## Dependence of the volume per atom of GaInN2 (P3m1) on share of Ga replaced by Al

This section determines the share of Ga replaced by Al required for GaInN2 (P3m1) to reach a volume per atom of 13.21 Å³ within 0.02 Å³. All runs were performed in the unnamed plane-wave code at the PBEsol level. Calculations are available only at 0, 33.3, 66.7 and 100 %.

At 100 %, the first calculation yielded 12.90 Å³. The first run was made at the extreme end of the available settings, and its result was too low. Only settings on one side therefore remain, and 66.7 % was taken next. It gave 13.06 Å³. A linear estimate from the last two results places the target near 35 %. The closest available setting is 33.3 %, which gave 13.22 Å³. The target of 13.21 Å³ is thereby met within the tolerance, and the search was stopped.